## Tuning the density of BaSe (rock salt) by biaxial strain in the (001) plane

The aim here is to find the biaxial strain in the (001) plane at which the density of BaSe (rock salt) reaches 4.731 g/cm³, within 0.010 g/cm³. The calculations use rev-vdW-DF2 in CP2K. Calculations were possible only at 0, +0.8, +1.6 and +2.4 %.

At 0 %, the first calculation gives 4.931 g/cm³. The value so far is too high. Since stretching a crystal usually lowers its density, the next setting should lie on the side that corrects this, so we try +0.8 %, which gives 4.863 g/cm³.

From the last two runs, a linear estimate gives about +2.35 %. We take the nearest available setting, +2.4 %, and obtain 4.732 g/cm³. With this result inside the tolerance, we can stop the search.

The table below lists all the runs described above, in the order in which they were made.

| strain (%) | density (g/cm³) |
|---|---|
| 0 | 4.931 |
| 0.8 | 4.863 |
| 2.4 | 4.732 |